### A survey of crystals that contain oxygen for a target minimum direct gap

Calculations with the unnamed code, using PBEsol0, are performed candidate by candidate in order to find which of 10 crystals that contain oxygen has a minimum direct gap of 4.430 eV, within 0.070 eV. The crystal structures had previously been relaxed with PBEsol. The table below gives the mean atomic mass of each candidate, which is known in advance.

```
candidate            mean atomic mass (u)
NbGaO4 (I-4m2)                      37.77
LaScAl2O6 (I-42m)                   33.38
HfTi2Pb3O9 (P4/mmm)                 69.32
ScFeO3 (R32)                        29.76
YScAl2O6 (I-42m)                    28.38
BaGaBO3F2 (P-62c)                   37.98
ScNbO4 (I-4m2)                      33.64
ZrTi2Pb3O9 (P4/mmm)                 63.50
TiO2 (P4_2/nmc)                     26.62
In3Ag5O4 (Cm)                       78.98
```

Among crystals that contain oxygen, a higher mean atomic mass has generally gone together with a smaller minimum direct gap in earlier results. The search makes use of this.

For ScFeO3, the first crystal calculated, the minimum direct gap is 4.768 eV.

Being too high, the result points towards a higher mean atomic mass. The choice falls on LaScAl2O6 (33.38 u), which gives 5.412 eV.

That LaScAl2O6 moves the result away from the target indicates that the mean atomic mass is only a partial guide. The search is continued. To lower the result, a candidate with a higher mean atomic mass is needed, and NbGaO4 (37.77 u) is calculated next, giving 4.176 eV.

This is too low, so a crystal with a lower mean atomic mass is taken next: ScNbO4, whose mean atomic mass is 33.64 u. It gives 4.447 eV.

The target of 4.430 eV is matched to within the tolerance, and the search among the crystals stops here.